For WSeS (single layer), the band gap depends on the biaxial strain in its plane. We look for the setting that gives 1.59 eV, within 0.04 eV, using WC in FLEUR MaX-R8.1. The atomic positions and cell shapes had already been relaxed with PBE. The present calculations start from those structures. Not every setting can be computed. The runs are limited to -1, 0, +1 and +2 %.

At 0 %, the starting point, the value comes out as 1.70 eV. Too high. Since one run gives no direction, the next run is at +2 %, and it yields 1.28 eV.

The target lies between the results at 0 % and at +2 %. So the next run is at +1 %, between the two. It gives 1.51 eV. No available setting meets the target. Between the neighbours 0 % and +1 % the result crosses 1.59 eV, but both miss it by more than the tolerance. The nearer one is +1 %, which gives 1.51 eV. Drawing a straight line between them, we would expect the target at about +0.6 %.